Goal: find the share of Pb replaced by Cd at which PbBr2 (single layer) has a mean nearest-neighbour distance of 2.81 Å (±0.01 Å). All runs used PET-OMAD-S in UPET 0.3.1. Runs are only available at 0, 33.3, 66.7 and 100 %.

At 33.3 % the result is 2.84 Å. Too high, but one run can't show which way to move. A second run at 66.7 %: 2.81 Å. 66.7 % does it, with 2.81 Å against the target of 2.81 Å. Total: two runs.